## Adjustment of biaxial strain in the (10-10) plane toward a set minimum direct gap for AlN (wurtzite)

The target was a minimum direct gap of 5.75 eV for AlN (wurtzite), within 0.02 eV, reached by varying the biaxial strain in the (10-10) plane. The calculations used G0W0@LDA in ABINIT. Before these calculations, the structures were relaxed with PBEsol. Runs were possible only at 0, +1, +2 and +3 %.

A first calculation at +2 % returned 5.62 eV. Too low, but one point did not fix the direction. A second run at +3 % gave 5.38 eV. A straight line through the two latest runs gave about +1.5 % for the target, so the next run was at +1 %, the closest available. It gave 5.75 eV. That met the target of 5.75 eV within the tolerance, which closed the search.